Search over strain along [11-20] under uniaxial stress for InP (wurtzite): the minimum direct gap should come to 0.54 eV within 0.01 eV. Calculations: PBEsol, VASP 6.6.1. Runs are limited to -2.4, -1.6, -0.8 and 0 %.

The first run, at 0 %, gives 0.63 eV. The first run used a setting at one end of the available range, and its value came out too high. Only settings on one side remain, so the next run uses -0.8 %. It gives 0.61 eV. Still short of the target. Going further, to -1.6 %, gives 0.58 eV. The last two points put the target near -2.67 % on a straight line. Run at -2.4 %, the nearest available, gives 0.54 eV. That lies close enough to the target of 0.54 eV, and the search stops here after four runs.